**Adjusting biaxial strain in the (0001) plane to reach a set volume per atom for Re (hcp)**

For Re (hcp), the biaxial strain in the (0001) plane giving a volume per atom of 14.45 Å³ within 0.05 Å³ is sought by calculation (PBE, Quantum ESPRESSO 7.5). Settings that can be run are limited to -2.4, -1.2, 0, +1.2 and +2.4 %.

Run 1, at −1.2 %, gives 14.71 Å³. Current value: too high. Since stretching a crystal usually gives it more volume, the next setting is −2.4 %. Result: 14.47 Å³. That meets the target 14.45 Å³ within tolerance. Search stopped after two runs.